For TiAs (NiAs type), the biaxial strain in the (0001) plane is varied until the Fermi velocity is within 0.01 ×10⁵ m/s of 3.21 ×10⁵ m/s. The runs use MS2 in VASP. No runs can be made at settings other than -0.8, 0, +0.8 and +1.6 %.

A first run at +1.6 % yields 3.16 ×10⁵ m/s.

Starting from an extreme setting gave a value that is too low. That leaves settings on one side only, and the next run, with +0.8 %, gives 3.20 ×10⁵ m/s.

This meets the target within the tolerance. The search ends after two runs.